Which of the elemental crystals has the wanted elastic constant C12

Which of 12 elemental crystals has an elastic constant C12 of 21.80 GPa, to within 5.00 GPa? The elastic constant C12 is calculated with PET-OMat-S in UPET, one candidate at a time.

Values of mean nearest-neighbour distance for the candidates come from earlier calculations and are given below.

```
candidate,mean nearest-neighbour distance (Å)
Gd (hcp),3.56
Mn (fcc),2.51
C (diamond),1.55
Pa (I4/mmm),3.15
K (bcc),4.56
Re (fcc),2.77
Cr (bcc),2.47
Ni (Fd-3m),2.42
Pd (fcc),2.79
Nb (P6/mmm),2.70
Co (hcp),2.47
Er (fcc),3.50
```

For elemental crystals, earlier results link a larger mean nearest-neighbour distance with a lower elastic constant C12 in most cases. That trend steers the choice of candidate.

First candidate: Co. It gives 100.95 GPa. Too high. The next candidate should have a larger mean nearest-neighbour distance, so Er (3.50 Å) is tried. It gives 31.66 GPa. A straight line through the two latest results meets the target at a mean nearest-neighbour distance of about 3.65 Å. Gd (3.56 Å) is the nearest still untried, and it gives 14.71 GPa. The search ended without a match. The results so far and the rule guiding the search put the mean nearest-neighbour distance of the wanted crystal between 3.50 Å and 3.56 Å. No untried candidate falls in that range. The closest result was that of Gd, at 14.71 GPa.